### Search among crystals that contain sulfur for a crystal with a specified shear modulus

To identify a crystal with a shear modulus of 24.95 GPa (tolerance 1.00 GPa) among 11 crystals that contain sulfur, LDA calculations were run in CP2K for one candidate at a time.

The volume per atom of each candidate, known from earlier calculations, is listed below.

```
candidate   structure  volume per atom (Å³)
Ga4TeSeS2        P3m1                 23.52
ZrSeS            P3m1                 22.37
Sn3PbS4         Pm-3m                 23.39
Zn2GaAgS4       I-42m                 19.58
Al4Se3S          P3m1                 23.23
MoS2         P6_3/mmc                 16.93
Al4TeSe2S        P3m1                 24.66
InS              C2/m                 22.15
Ge2SeS         P4/mmm                 19.82
Cd2Hg2SeS3       P3m1                 25.40
Cd2HgS3          P3m1                 24.52
```

Earlier results for crystals that contain sulfur showed that those with a larger volume per atom mostly had a lower shear modulus. This guided the choice of candidates.

The first candidate was Ge2SeS, for which the shear modulus came out as 54.37 GPa. The result was too high, so a crystal with a larger volume per atom was chosen next: Cd2Hg2SeS3, with a volume per atom of 25.40 Å³. It gave 16.35 GPa. Fitting a straight line to the last two points gave a volume per atom of roughly 24.14 Å³ for the target. The candidate nearest to this, Cd2HgS3 (24.52 Å³), gave 17.52 GPa. As the last result was too low, the search moved to a smaller volume per atom and took Al4Se3S (23.23 Å³), giving 18.69 GPa. The result was too low, so a crystal with a smaller volume per atom was chosen next: InS, with a volume per atom of 22.15 Å³. It gave 21.38 GPa. The search ended without a match. From the results obtained and the rule that guided the search, the volume per atom of the wanted crystal was expected to lie between 19.82 Å³ and 22.15 Å³, but none of the untried candidates fell in that range. The closest result was that of InS, at 21.38 GPa.